### Matching a desired minimum optical phonon frequency within crystals of space group R3c

The aim is to identify, from 9 crystals of space group R3c, a crystal whose minimum optical phonon frequency equals 72 cm⁻¹ with a tolerance of 6 cm⁻¹. Candidates are calculated one after another with SevenNet-0+D3(BJ) in SevenNet. The table below gives the mean nearest-neighbour distance of each candidate, taken from previous calculations.

| candidate | mean nearest-neighbour distance (Å) |
|---|---|
| ScAlO3 | 1.9140 |
| NaTaS3 | 2.3731 |
| MgTiO3 | 1.8972 |
| AlGaO3 | 1.8896 |
| NaVS3 | 2.2536 |
| LuAlO3 | 1.9366 |
| NaNbS3 | 2.3758 |
| ZrCdO3 | 2.1100 |
| NaSbS3 | 2.5000 |

In the case of crystals of space group R3c, earlier work shows that a larger mean nearest-neighbour distance is largely associated with a lower minimum optical phonon frequency, and the search is steered accordingly.

1. For the first candidate, NaTaS3, the calculated minimum optical phonon frequency is 62 cm⁻¹.
2. As this falls short of the target, a crystal with a smaller mean nearest-neighbour distance is chosen next: ZrCdO3, with 2.1100 Å, which gives 87 cm⁻¹.
3. The last two results, joined by a straight line, point to a mean nearest-neighbour distance of about 2.2679 Å. Among the candidates left, NaVS3 is nearest, with 2.2536 Å, and gives 75 cm⁻¹.

This crystal thus satisfies the target, and the search ends after three runs in total.